**Search among crystals of space group Cmmm for a target density**

The question was which of 11 crystals of space group Cmmm has a density of 2.4 g/cm³, within 0.2 g/cm³. We calculated the density for one candidate at a time with PBE in VASP. For each candidate, the mean atomic mass was known beforehand:

\begin{tabular}{lr}
\hline
candidate & mean atomic mass (u) \\
\hline
BeS4 & 27.45 \\
CsH5 & 22.99 \\
NbTeS4 & 58.12 \\
Si3B4 & 18.21 \\
NaW & 103.42 \\
In4TeS & 103.16 \\
Nd4O & 118.59 \\
Cd4Se & 105.72 \\
ZnBe2Te2Se & 69.60 \\
SbSe4 & 87.53 \\
KRh & 71.00 \\
\hline
\end{tabular}

The choice followed earlier results for crystals of space group Cmmm, in which a higher mean atomic mass was mostly accompanied by a higher density.

For NaW, the first candidate, the result was 9.3 g/cm³.

The value was above the target. We moved to a lower mean atomic mass and took CsH5 (22.99 u), which gave 3.0 g/cm³.

This was too high, so a crystal with a lower mean atomic mass came next: Si3B4, whose mean atomic mass is 18.21 u. It gave 2.4 g/cm³.

That matched the target of 2.4 g/cm³, and no further crystals were checked.